### GaIn4Sb5 (Cm): biaxial strain in the (001) plane required for a given strain normal to the plane

We look for the biaxial strain in the (001) plane at which GaIn4Sb5 (Cm) has a strain normal to the plane of -0.99 %, within 0.20 %. The runs use PBE in VASP. The set of settings for which results can be obtained is limited to -2.4, -1.2, +1.2 and +2.4 %.

At -1.2 %, the first run yields 1.02 %. The current result is too high. It is known that a crystal that is stretched in a plane usually gets thinner across it. The search therefore moves to +1.2 %, which yields -1.01 %. The tolerance is met, so no further run is needed. Interpolation between the runs gives about +1.18 % for exactly -0.99 %.